Which biaxial strain in the (001) plane gives ZnCdSeS (Pmm2) a mean nearest-neighbour distance of 2.442 Å? We accept results within 0.001 Å. The calculations use VASP 6.6.1 with PBE. We can only run the calculation at -3, -2, -1 and 0 %. No other settings are available.

We start at 0 %. The result is 2.463 Å.

From physics we know that stretching a crystal usually moves its atoms apart. The current value is too high, so we move to -1 %. The result is 2.456 Å.

A linear estimate puts the target at about -3.0 %. We choose the nearest setting, -3 %. The run gives 2.442 Å.

That is within the tolerance, so the search stops here.